Which strain along [001] under uniaxial stress brings the transverse strain of Mn2AlCo (F-43m) to a set value

At which strain along [001] under uniaxial stress does Mn2AlCo (F-43m) have a transverse strain of -0.229 %, within 0.050 %? To find out, we run r2SCAN calculations in the unnamed plane-wave code at several settings. Here the available settings are -1, -0.5, +0.5 and +1 %, and results exist for no others.

The first run, at -0.5 %, gives 0.224 %. The result up to now is too high. It is known that a crystal that is stretched in one direction usually shrinks across it, so the setting should be changed in that sense, and we therefore try +1 %, obtaining -0.454 %. On a straight line through the last two points, the target lies at about +0.50 %. The closest setting we can use is +0.5 %, and there the result is -0.232 %. This is within the tolerance, so the search ends here after three runs.